This search looks for the thickness of a film with (10-10) faces that gives Hf (hcp) a mean nearest-neighbour distance of 3.101 Å, within 0.001 Å. All runs use r2SCAN in VASP. Runs can only be done at the following settings: 5.5, 10.9, 16.4 and 21.9 Å.

At 5.5 Å, the first calculation gives 3.009 Å. With the first run at one end of the range and its value too low, the remaining choices all lie on one side. Running 10.9 Å gives 3.101 Å. With that, the result is inside the tolerance and no further runs are needed.